Calculations with B3PW91 in PySCF 2.15.1 serve to locate the strain along [111] under uniaxial stress at which BaTe (rock salt) reaches a minimum direct gap of 2.870 eV, within 0.008 eV. All calculations start from structures previously relaxed with PBEsol. Runs are possible at -4.5, -3, -1.5 and 0 % only, so the answer has to be one of these settings.

The first run, at 0 %, gives 3.032 eV.

A value above the target came from the very first run, which used an extreme setting. Only the settings on the opposite side are left, and −1.5 % is tried next, giving 2.983 eV.

Linear estimation from the last two runs gives about −5.0 %. At −4.5 %, the closest setting available, the result is 2.869 eV.

Here the target of 2.870 eV is met within the tolerance, after three runs in total.